# Crystals that contain niobium: looking for a suitable formation energy

Among 13 crystals that contain niobium, the aim was to find one whose formation energy is -1.1990 eV/atom, give or take 0.0900 eV/atom. Each candidate was calculated in turn with PBE, using SIESTA. The table below gives the mean nearest-neighbour distance for each candidate, taken from earlier calculations.

| candidate | structure | mean nearest-neighbour distance (Å) |
|---|---|---|
| TaNbSi4 | Pmma | 2.54 |
| Hf4Ta3NbRe4 | P2/m | 2.83 |
| Ta2NbCrP4 | Pmm2 | 2.46 |
| Nb2VSn | Ama2 | 2.67 |
| NbAl5 | P6_322 | 2.81 |
| HfNb3Si4 | Pmmm | 2.63 |
| NbSe2F | Amm2 | 2.25 |
| Ti7Nb2 | P-6m2 | 2.72 |
| NbInO4 | Cmmm | 2.02 |
| Ta3Nb4N7 | C2/m | 2.18 |
| Ba2LaNbS6 | C2/m | 2.64 |
| NbCr2WN2 | P4mm | 2.07 |
| LaNbSi2O8 | I-4m2 | 1.76 |

Within crystals that contain niobium, earlier results point to a higher formation energy for those with a larger mean nearest-neighbour distance in most cases, so I used that as a guide.

1. First up was Ta2NbCrP4, at -0.7984 eV/atom.
2. Being above the target, this pointed towards a smaller mean nearest-neighbour distance, so I took NbSe2F next, with a mean nearest-neighbour distance of 2.25 Å, and got -1.2019 eV/atom.

This crystal fits the target, so no further candidates needed checking.